For TiSi2C3 (P3m1), we look for the biaxial strain in the (0001) plane at which the density equals 3.55 g/cm³ within a tolerance of 0.01 g/cm³. The answer is found by running PBEsol calculations in VASP at several settings. Runs can be carried out at -4.5, -3, -1.5 and 0 % and at no other settings.

At 0 %, the starting point, the calculation yields 3.47 g/cm³. The result up to here was too low. Given that stretching a crystal usually lowers its density, the appropriate next setting was -3 %, and it gave 3.63 g/cm³. Drawing a straight line through the two most recent results puts the target at about -1.5 %. The closest setting that can be used is -1.5 %, which gives 3.55 g/cm³. With this the search was complete, since the result is within the tolerance.

Each run mentioned in this section appears in the table below, arranged in the order of execution.

| strain (%) | density (g/cm³) |
|---|---|
| 0 | 3.47 |
| -3 | 3.63 |
| -1.5 | 3.55 |